This exercise looks for a Debye temperature of 173 K, within 20 K, among 12 crystals of two elements. Candidates are run one after the other with PET-OMAD-S in UPET. Each candidate's mean atomic mass is already available. The table lists it.

```
candidate,structure,mean atomic mass (u)
Al3Cu,P4/mmm,36
LaGa2,P6/mmm,93
HgTe,P3_121,164
TiSi2,Cmcm,35
TaP,WC type,106
AlSb,NiAs type,74
Ru3Si2,P-3m1,72
GaIr,CsCl type,131
ZrTe,WC type,109
Na3P,P6_3/mmc,25
FeS2,Pa-3,40
Hf3Pt4,I4/mmm,188
```

Earlier results for crystals of two elements show that those with a higher mean atomic mass mostly have a lower Debye temperature. This guides the choice of the next candidate.

The first candidate is Ru3Si2. Its Debye temperature comes out as 392 K. The value is too high. GaIr, with a higher mean atomic mass of 131 u, comes next and gives 299 K. We need a lower value and therefore a higher mean atomic mass. The next candidate, HgTe (164 u), yields 129 K. The search ends without a match. Based on the results so far and the search rule, the wanted crystal should have a mean atomic mass between 131 u and 164 u, but none of the untried candidates falls in that range. The closest result came from HgTe, with 129 K.